The density of GaBSbN (Pmm2) depends on the pressure. Runs with rev-vdW-DF2 in VASP 6.6.1 are used to find where it comes to 5.998 g/cm³, within 0.040 g/cm³. Runs can only be done at 0, 1.5, 3 and 6 GPa. Nothing in between is available.

The first run, at 0 GPa, gives 5.267 g/cm³.
The value so far is too low. Since pressure raises the density, the next run moves to 3 GPa, which gives 5.715 g/cm³.
The linear estimate from the last two runs puts the target near 4.9 GPa. We run at 6 GPa, the closest setting, and obtain 5.987 g/cm³.
This lies within the tolerance, and the search ends.